Finding the share of O replaced by N that gave GaCuW2O8 (P2) a set lattice parameter c

Task: find the share of O replaced by N at which the lattice parameter c of GaCuW2O8 (P2) reached 4.926 Å, within 0.002 Å. Calculations were run with r2SCAN in the unnamed code. Settings available for the runs: 0, 3.12, 6.25 and 12.5 %. Nothing in between could be run.

Started at 6.25 %. Result: 4.914 Å.

Since the value was too low and one run gave no direction, the next run was placed at 0 %. Result: 4.926 Å. This result was close enough to the target of 4.926 Å, within the tolerance, and the search was finished.